Search over strain along the line at right angles to a shortest lattice vector under uniaxial stress for a specified band gap of WMoO6 (single layer)

The task is to find the strain along the line at right angles to a shortest lattice vector under uniaxial stress at which the band gap of WMoO6 (single layer) reaches 1.031 eV, to within 0.040 eV. Calculations with PBEsol in GPAW 26.7.0 are used to answer it. Structural relaxation was carried out separately, with PBE, prior to these calculations. The settings that can be calculated are -2, -1, 0, +1 and +2 %. Values in between cannot be run.

Starting at -2 %, the value obtained is 0.565 eV. Starting from an extreme setting produced a value that is too low, so every remaining candidate lies on the opposite side. Running -1 % next yields 0.811 eV. A straight line through the last two runs reaches the target at about -0.1 %. The nearest available setting is 0 %, which gives 1.042 eV. That is within tolerance. The required setting is 0 %, giving 1.042 eV against a target of 1.031 eV, found in three runs.

For reference, all runs are tabulated below in chronological order.

```
strain (%)  band gap (eV)
-2                  0.565
-1                  0.811
0                   1.042
```